I want to find the biaxial strain in the (001) plane at which the mean nearest-neighbour distance of Zr2Ge2SnC (I-4m2) reaches 2.373 Å, within 0.001 Å, using PBEsol calculations in VASP 6.6.1. For this, I am restricted to runs at -4.5, -3, -1.5 and 0 %.

I started at 0 % and got 2.396 Å. Result is too high. From physics, stretching a crystal usually moves its atoms apart. Next I ran -1.5 %, and it gave 2.387 Å. The last two runs, joined by a straight line, point to about -3.8 %. The closest I can take is -4.5 %, which gives 2.373 Å. This is within tolerance, so the search ends after three runs.